### C (diamond): choosing the share of C replaced by Si to reach a target Debye temperature

For C (diamond), we search for the share of C replaced by Si that brings the Debye temperature to 663.2 K within 20.0 K. Each run is a PBEsol calculation in GPAW. Only the settings 0, 12.5, 50, 87.5 and 100 % can be computed, and the search is restricted to these values.

The search begins at 0 %, with a result of 2230.6 K. Because the first run already sat at the end of the range and came out too high, every remaining setting lies on one side of it. We therefore continued with 50 % and obtained 1142.8 K. The last two points, joined by a straight line, suggest about 72 %. We take the nearest available setting, 87.5 %, which gives 673.1 K. With this result inside the tolerance, the search is complete. It took three runs in total.